This section searches 10 crystals that contain phosphorus for a band gap of 1.385 eV, within 0.070 eV. Each candidate is calculated in turn with r2SCAN+rVV10 in VASP 6.6.1. These calculations start from structures relaxed with PBEsol. The mean atomic mass is known for all candidates. The table lists it.

```
candidate	mean atomic mass (u)
AlIn2P2N (P3m1)	55.4
Y4Sb3P (Pm-3m)	94.0
TaNbP2 (Cm)	84.0
AuAsP2O7 (C2)	40.5
Ga3AsPN (P2_1)	54.8
Li2FeP2Te6 (P312)	81.6
Sc2AlGa3P6 (P31m)	42.7
Cd2PI (R3m)	95.7
Ga5As2P3 (Cm)	59.1
TaNb2P3 (Amm2)	76.6
```

The choice of candidates is guided by earlier results. For crystals that contain phosphorus, those with a higher mean atomic mass mostly have a smaller band gap. A first calculation for Y4Sb3P yields a band gap of 0.000 eV. The target is higher than this. A lower mean atomic mass is needed. AlIn2P2N, with 55.4 u, yields 0.000 eV. Too low a value calls for a lower mean atomic mass. The next candidate is AuAsP2O7, at 40.5 u. The result is 2.362 eV. A linear estimate from the last two results gives a mean atomic mass of about 46.7 u. The closest remaining candidate is Sc2AlGa3P6, with 42.7 u. Its result is 1.748 eV. This is above the target. The next crystal is Ga3AsPN, whose mean atomic mass of 54.8 u is higher. It gives 1.679 eV. The mean atomic mass of the wanted crystal is expected between 54.8 u and 55.4 u. This follows from the results so far and the rule used in the search. No untried candidate falls between these values. The search closes after five runs. The nearest result is that of Ga3AsPN, at 1.679 eV.